Setting the bulk modulus of Li3Sb (Fm-3m) through the pressure

Search over pressure for Li3Sb (Fm-3m), target bulk modulus 45.07 GPa within 0.80 GPa, using PBEsol in Quantum ESPRESSO. Settings other than 0, 1.5, 3 and 4.5 GPa cannot be run.

Start at 0 GPa, giving 33.69 GPa.

Too low at the first run, which used the outermost setting. The next run therefore uses 1.5 GPa and gives 39.56 GPa.

A straight line through the last two results points to about 2.9 GPa. 3 GPa is the nearest setting and gives 45.12 GPa.

That meets the target of 45.07 GPa within tolerance after three runs. Search complete.